The question is which of 11 crystals that contain lanthanum has a formation energy of −2.000 eV/atom, within 0.100 eV/atom. The formation energy is calculated with r2SCAN in VASP 6.6.1, one candidate at a time. For each candidate the volume per atom is known from earlier calculations and appears in the following table.

```
candidate           volume per atom (Å³)
La2AlRuO6 (P4/mmm)                11.609
La2Sc2N3F3 (Pm)                   15.206
SrLaCuO4 (Cmmm)                   13.180
KLaHf2O6 (Amm2)                   13.735
Cs2LiLaF6 (Fm-3m)                 17.927
LaGaPt (P-62m)                    21.675
LaMg3 (Fm-3m)                     26.241
LaScO3 (P3m1)                     13.889
LaLuAl2O6 (P4/mmm)                10.310
LaYO3 (P3m1)                      14.989
La2Lu2N3F3 (Pm)                   15.766
```

Among crystals that contain lanthanum, a larger volume per atom has mostly come with a higher formation energy in earlier results, which guides the selection.

The calculation for LaScO3, taken first, yields −3.654 eV/atom.

This result is too low, so a crystal with a larger volume per atom is taken next: Cs2LiLaF6, with a volume per atom of 17.927 Å³. It gives −3.572 eV/atom.

The result is too low, which points to a larger volume per atom. The next candidate is therefore LaMg3, with a volume per atom of 26.241 Å³, and it gives −0.155 eV/atom.

A linear estimate from the last two results places the target near a volume per atom of 21.752 Å³. The closest remaining candidate is LaGaPt (21.675 Å³), which gives −1.123 eV/atom.

The search ends here. Its guiding rule and the values found so far require a volume per atom between 17.927 Å³ and 21.675 Å³, a range that none of the untried candidates occupies. The closest value, −1.123 eV/atom, was found for LaGaPt.